Which of 16 crystals that contain tungsten reaches a formation energy of -0.86 eV/atom? A deviation of up to 0.09 eV/atom is accepted. The candidates are calculated one after the other, using r2SCAN in GPAW 26.7.0.

Known values of the mean nearest-neighbour distance from earlier calculations are listed for all candidates.

\begin{tabular}{lrr}
\hline
candidate & structure & mean nearest-neighbour distance (Å) \\
\hline
TaCr2WP4 & Amm2 & 2.3773 \\
HfTiWC2 & R3m & 2.1720 \\
W6C5 & C2/m & 2.1444 \\
TaPtIrW & Pmm2 & 2.7619 \\
Ba2WMoO6 & Fm-3m & 2.1648 \\
WP & NiAs type & 2.4599 \\
TaNbWC3 & P3m1 & 2.2028 \\
W2MoSi5Ge & Cm & 2.5915 \\
TaWC2 & Pmm2 & 2.2121 \\
PtWMo2 & Amm2 & 2.7860 \\
WAs2 & I4/mcm & 2.5548 \\
HfW & R-3m & 2.9665 \\
HfVW2Si4 & Pmm2 & 2.5491 \\
WMoO6 & P4/mmm & 1.8929 \\
TaNbWP3 & Amm2 & 2.4925 \\
Al12W & Im-3 & 2.7153 \\
\hline
\end{tabular}

Among crystals that contain tungsten, a larger mean nearest-neighbour distance mostly goes with a higher formation energy. Earlier results show this. The search uses it as a guide. The first calculation is for HfW. The result is 0.49 eV/atom. Since the value is too high, TaNbWP3 follows. Its mean nearest-neighbour distance of 2.4925 Å is smaller. The calculation gives -0.86 eV/atom. This crystal matches the target of -0.86 eV/atom. The search is complete after two runs.